The task: find the pressure at which CuAg3Br2Cl2 (R-3m) has a density of 6.17 g/cm³, give or take 0.02 g/cm³. Each trial is a PBE calculation run in VASP. Only the settings 0, 1, 2, 3 and 4 GPa are open to us, so we work with these.

At 0 GPa, the first calculation gives 5.82 g/cm³. The current value is too low, and pressure raises the density. Both together point to 1 GPa as the next setting. Running it gives 5.95 g/cm³. Drawing a straight line through the last two points, we expect the target near 2.7 GPa. We run the closest setting, 3 GPa, and get 6.18 g/cm³. The result falls within the tolerance, so the search is finished after three runs.